Which pressure brings the volume per atom of CdF2 (fluorite) to 12.40 Å³, within 0.05 Å³? r2SCAN calculations in GPAW 26.7.0 give the answer. The only available settings are 0, 3, 6, 9 and 12 GPa.

First run at 12 GPa: 11.94 Å³.

The current result is too low. This points to 9 GPa, because pressure lowers the volume per atom, and the run at 9 GPa gives 12.16 Å³.

From the last two runs, a straight line points to about 5.7 GPa. Running at the nearest setting, 6 GPa, gives 12.40 Å³.

The target, 12.40 Å³, is reached within tolerance, so the search ends here after three runs.

In order of execution, the runs described above were:

```
pressure (GPa)  volume per atom (Å³)
12                             11.94
9                              12.16
6                              12.40
```